To find which of 13 crystals that contain barium has a volume per atom of 16.190 Å³, within 0.300 Å³, we run MACE-MPA-0 calculations in MACE on one candidate at a time. The mean atomic mass of every candidate is already known:

```
candidate,mean atomic mass (u)
BaTiTeO2 (I4mm),68.96
BaPdF4 (I4/mcm),53.29
BaCu2SnSe4 (Ama2),87.38
Ba4Zr3SnO12 (P4/mmm),56.68
BaSnSO2 (P4/mmm),64.02
Ba3SrHf2O8 (Amm2),70.33
BaMnAsP (I4/mmm),74.54
BaCaZr2O6 (Cmcm),45.59
Ba3Sn2O7 (I4/mmm),63.45
BaSrScTaO6 (P4_2/mmc),54.69
Ba2InSbO6 (R-3),60.72
BaSrNi2S6 (P-3m1),53.47
BaTi2SnO6 (Fm-3m),44.78
```

Earlier results show a rule for crystals that contain barium: if the mean atomic mass is higher, the volume per atom is mostly larger too. The choice follows this rule.

We start with BaTiTeO2. Its volume per atom comes out as 19.124 Å³.

To come down, we choose Ba2InSbO6, whose mean atomic mass is lower, at 60.72 u. Its result is 14.829 Å³.

From the last two results, a linear estimate gives a mean atomic mass of about 63.33 u. We take Ba3Sn2O7, the nearest remaining crystal at 63.45 u, and get 16.030 Å³.

That matches 16.190 Å³ closely enough, and we have found our crystal.